The question is which of 13 films with (11-20) faces has an electron affinity of 3.32 eV, within 0.05 eV. The electron affinity is calculated with r2SCAN+D3(BJ) in VASP, one candidate at a time. Structural relaxation was done separately, with PBEsol, prior to the calculations reported here. Earlier calculations give the band gap of each candidate, as listed in the table below.

```
candidate         crystal structure                    film  band gap (eV)
CdHgTeS(11-20)                 P3m1                   6.6 Å            1.7
Cd4BiPCl2(11-20)                  –  9 Å, Bi at the surface            1.0
CdO(11-20)                 wurtzite                   7.3 Å            1.0
InSb(11-20)                wurtzite                   9.2 Å            1.3
Cd4AsPCl2(11-20)                  –  9 Å, As at the surface            1.2
CdSe(11-20)                wurtzite                  10.8 Å            1.9
Mg3Te2S(11-20)                P-3m1                  10.0 Å            1.0
Sr2PH(11-20)                   P3m1                   8.8 Å            1.6
Zn2TeS(11-20)                  P3m1                   6.1 Å            2.5
Al4C3(11-20)                   R-3m                   5.0 Å            0.5
SiGeSn2(11-20)                  R3m         6.4 Å, H-capped            1.4
Cd2PCl(11-20)                     –   9 Å, P at the surface            1.2
Al2CS(11-20)                   P3m1                   8.6 Å            1.7
```

Among films with (11-20) faces, a larger band gap has generally gone together with a smaller electron affinity in earlier results, which helps to decide which candidate to try. The crystal Cd4BiPCl2(11-20) comes first, and its electron affinity turns out to be 3.92 eV. Since the result lies above the target, the next candidate should have a larger band gap. The crystal InSb(11-20), with 1.3 eV, gives 3.71 eV. By a linear estimate from the last two results, the target corresponds to a band gap near 1.9 eV. The closest remaining candidate is CdSe(11-20) (1.9 eV), which yields 4.18 eV. For CdSe(11-20) the result departed from the target against expectation, showing that the band gap is only part of the picture. The search carries on from here. Since the result lies above the target, the next candidate should have a larger band gap. The crystal Zn2TeS(11-20), with 2.5 eV, gives 3.36 eV. This meets the target of 3.32 eV within the tolerance, so this crystal is the match, after four runs.